# Matching the density of LaS (rock salt) to a goal through the share of S replaced by Te

Using PET-OMAD-S in UPET, we look for the share of S replaced by Te that brings the density of LaS (rock salt) to 6.2 g/cm³, with a tolerance of 0.1 g/cm³. The available settings are limited to 0, 25, 50, 75 and 100 %.

We start at 25 % and get 6.0 g/cm³. The result falls short of the target, but one point alone gives no direction. A second run at 0 % yields 5.7 g/cm³. The last two runs, joined by a straight line, put the target at roughly 42 %. At 50 %, the closest setting to that, the result is 6.2 g/cm³. That is within the tolerance, so the search ends here.